Here, 13 crystals of space group Pmm2 that contain copper are candidates, and the task is to find one whose bulk modulus is 163.58 GPa, within 3.00 GPa. Bulk modulus is calculated for each in turn with EAM in LAMMPS.

The table below lists the mean nearest-neighbour distance of each candidate, taken from earlier calculations.

```
candidate    mean nearest-neighbour distance (Å)
CoCu5AgPt                                   2.54
TiCu6W                                      2.57
Co4Ni5Cu3                                   2.51
Co3Ni3Cu2                                   2.49
CuPtMo2                                     2.73
CoCuAg2                                     2.68
Co6CuPd                                     2.50
Cu4AuPd3                                    2.64
Co2NiCuPt2                                  2.54
NiCu7Ag2Pt2                                 2.57
ZrCu6Mo                                     2.55
Co4NiCu5Pt2                                 2.51
Fe2CoCu3Pt2                                 2.53
```

Guiding the choice here is a trend from earlier results for crystals of space group Pmm2 that contain copper, in which a larger mean nearest-neighbour distance mostly comes with a lower bulk modulus.

Starting with CoCu5AgPt, the bulk modulus comes out as 118.79 GPa. Too low. Next comes Co3Ni3Cu2, whose mean nearest-neighbour distance is smaller at 2.49 Å, and it gives 163.25 GPa. This matches the target of 163.58 GPa within the tolerance, and after two runs the crystal sought has been found.